Which biaxial strain in the (0001) plane gives GeSnSeS (R3m) the required mean nearest-neighbour distance

We search for the biaxial strain in the (0001) plane that brings the mean nearest-neighbour distance of GeSnSeS (R3m) to 2.746 Å within 0.003 Å, using PBEsol in GPAW. We can run calculations only at -1.5, 0, +1.5 and +3 %.

A first calculation at -1.5 % returns 2.706 Å.

The current result is too low, and stretching a crystal usually moves its atoms apart. The search therefore tries +1.5 % next and obtains 2.747 Å. This lies within the tolerance around the target of 2.746 Å, so the search stops after two runs.